Matching a chosen work function within a set of films with (111) faces that contain magnesium

We want to find, among 11 films with (111) faces that contain magnesium, one with a work function of 3.30 eV give or take 0.04 eV. Each candidate is calculated in turn using VASP 6.6.1 with PBEsol.

Here is the mean nearest-neighbour distance for each candidate, as found in earlier calculations.

| candidate | crystal structure | film | mean nearest-neighbour distance (Å) |
|---|---|---|---|
| MgTi2Ag9(111) | – | 7 Å, Ti at the surface | 2.8725 |
| Mg3Sn(111) | Cu3Au type | 12.8 Å | 3.1134 |
| La3Mg2Ag3(111) | – | 12 Å, Ag at the surface | 3.0067 |
| Mg3Pd(111) | Cu3Au type | 12.0 Å | 2.8375 |
| La3Y3Mg2(111) | – | 12 Å, Y at the surface | 3.3664 |
| MgAg3(111) | – | 7 Å, Mg at the surface | 2.8739 |
| MgCd2Ag9(111) | – | 7 Å, Cd at the surface | 2.8772 |
| Mg3Bi(111) | Cu3Au type | 7.9 Å | 3.1769 |
| Mg3Si2Pb(111) | – | 15 Å, Pb at the surface | 2.7571 |
| MgZr6Ti(111) | – | 10 Å, Ti at the surface | 2.9540 |
| La3Mg(111) | – | 12 Å, La at the surface | 3.4308 |

In earlier results for films with (111) faces that contain magnesium, the work function was mostly smaller where the mean nearest-neighbour distance was larger. We use that to pick the next candidate.

1. The first candidate is Mg3Bi(111), and its work function comes out at 3.69 eV.
2. Too high, so we pick a candidate with a larger mean nearest-neighbour distance. La3Y3Mg2(111) has 3.3664 Å and gives 3.29 eV.

The result lies within the tolerance, which makes this crystal the answer.